### Lattice parameter c of Ta3SeI7 (P6_3mc) as a function of pressure

Which pressure brings the lattice parameter c of Ta3SeI7 (P6_3mc) to 13.0332 Å? We accept results within 0.0500 Å. Each run is done with GPAW 26.7.0 at the PBE+D3(BJ) level. The list of possible settings is fixed: 0, 2, 4 and 8 GPa. Runs at other settings are not possible.

At 0 GPa, the first calculation gives 13.4620 Å. So far the result is too high. From physics, pressure usually shortens the lattice parameters. The next setting is chosen on the side this points to. 4 GPa gives 12.7898 Å. A straight line through the last two runs reaches the target at about 2.6 GPa. The nearest available setting is 2 GPa, which gives 13.0469 Å. The result falls within the tolerance. The search is done, with three runs in total.